Goal: a volume per atom of 17.532 Å³ for WAs2 (C2/m), within 0.040 Å³, by choice of biaxial strain in the (010) plane. The runs are done with r2SCAN in the unnamed code. The choice of settings is limited to -1.2, 0, +1.2 and +2.4 %.

We start at +1.2 % and obtain 17.277 Å³. It is known that stretching a crystal usually gives it more volume. The value so far is too low, so the next run uses +2.4 %, with a result of 17.547 Å³. The value is close enough to the target, so the search ends after two runs. Between the runs, the value of 17.532 Å³ itself is reached at roughly +2.33 %.